Among 8 crystals with the rock-salt structure, one with an effective hole mass of 0.6 mₑ (tolerance 0.1 mₑ) is sought. Candidates are calculated one by one using PBEsol in FLEUR MaX-R8.1. Prior to these calculations, all structures had been relaxed with r2SCAN.

Starting point: minimum direct gap per candidate, from earlier calculations.

```
candidate  minimum direct gap (eV)
CsF                            5.7
CaO                            3.9
MgSe                           2.5
KI                             3.8
NaCl                           5.0
RbI                            3.7
NaBr                           4.1
SrO                            3.3
```

In earlier results for crystals with the rock-salt structure, minimum direct gaps and effective hole masses mostly moved in the same direction: a larger minimum direct gap, a larger effective hole mass. This trend guides the selection here.

The search begins with KI, for which the result is 1.0 mₑ. Since the result is above target, MgSe is chosen for its smaller minimum direct gap of 2.5 eV. It gives 0.3 mₑ. A straight line through the two latest points meets the target near a minimum direct gap of 3.1 eV, so SrO (3.3 eV) is chosen. Result: 0.8 mₑ. Search closed without a match. From the results so far and the rule guiding the search, the wanted crystal should have a minimum direct gap between 2.5 eV and 3.3 eV, yet none of the untried candidates falls in that range. The closest result was that of SrO, at 0.8 mₑ.